The mean nearest-neighbour distance of Si7Sn3 (I-4m2) is to reach 2.475 Å, within 0.001 Å, by a suitable choice of strain along [001] under uniaxial stress. Calculations with r2SCAN in VASP 6.6.1 find it. The search is restricted to -1.5, -0.75, 0, +0.75 and +1.5 %, since no other settings can be run.

Start at 0 %: the result is 2.469 Å. Because stretching a crystal usually moves its atoms apart, a result that is too low calls for +0.75 % next. It gives 2.472 Å. By a straight line through the last two runs, the target lies at about +1.50 %. Running +1.5 %, the closest available, yields 2.474 Å. The result meets the target 2.475 Å within the tolerance, so no further run is needed.